The task was to find the pressure that brought the mean nearest-neighbour distance of SnPbTeS (R3m) to 2.955 Å, within 0.005 Å. Each run was a rev-vdW-DF2 calculation done in Quantum ESPRESSO 7.5. We restricted ourselves to 0, 1.5, 3, 4.5 and 6 GPa, because no calculations could be carried out at any other setting.

Our first run was at 0 GPa. It gave 3.010 Å.

We were too high at this stage. Since pressure usually brings the atoms closer together, we moved to 3 GPa, on the side that should correct this. That run gave 2.952 Å.

Since this was close enough to the target of 2.955 Å, no further runs were needed.